# A search among crystals that contain hafnium for a crystal with a given band gap

This search looks among 9 crystals that contain hafnium for one whose band gap is 0.56 eV within 0.04 eV, calculating candidates one by one with GFN1-xTB in tblite 0.8.0. Each candidate's mean atomic mass, already known, appears in the table below.

| candidate | structure | mean atomic mass (u) |
|---|---|---|
| Zr3HfSe8 | I-42m | 90.33 |
| HfSi5N8 | I-4 | 30.78 |
| HfSi4PbN8 | R3m | 43.58 |
| HfSi5N8 | R-3m | 30.78 |
| Zr3HfSe8 | P1 | 90.33 |
| Zr3HfS8 | P-4m2 | 59.05 |
| Zr3HfSe4S4 | C2 | 74.69 |
| HfSi3C4 | Amm2 | 38.85 |
| ZrHfSi4N8 | Pm | 35.29 |

Earlier results for crystals that contain hafnium show that those with a higher mean atomic mass mostly have a smaller band gap, and this guided the choice of candidates.

For the first candidate, Zr3HfSe4S4, the calculation gives 0.71 eV. This is too high, so a crystal with a higher mean atomic mass comes next: Zr3HfSe8 (I-42m), whose mean atomic mass is 90.33 u. It gives 0.53 eV. Since this result lies within the tolerance, the crystal is the one sought, and no further candidates were needed.